Finding the thickness of a film with (001) faces at which TiO2 (Pnma) reaches a target electron affinity

This search varies the thickness of a film with (001) faces for TiO2 (Pnma) until its electron affinity comes within 0.004 eV of 3.876 eV. Each run uses r2SCAN in VASP 6.6.1. Runs are possible only at 4.5, 9, 13.6 and 18.1 Å.

A run at 9 Å opens the search with 3.883 eV. The value is too high. To learn which way it moves, we run at 18.1 Å as well and obtain 3.849 eV. With the target between the values at 9 Å and 18.1 Å, the next setting is 13.6 Å, between the two. It yields 3.874 eV. This lies within the tolerance, so the search ends after three runs.